At which biaxial strain in the (010) plane does the mean nearest-neighbour distance of Co2NiCu2 (Imm2) reach 2.4923 Å, within 0.0010 Å? We answer this with EAM calculations in LAMMPS. Runs are possible only at -0.5, 0, +0.5 and +1 %, so the answer is limited to these settings.

At 0 %, the first result is 2.5046 Å. The value so far is too high. Since stretching a crystal usually moves its atoms apart, the next run moves to -0.5 %. It gives 2.4925 Å. The result is close enough to 2.4923 Å, and no further runs are needed.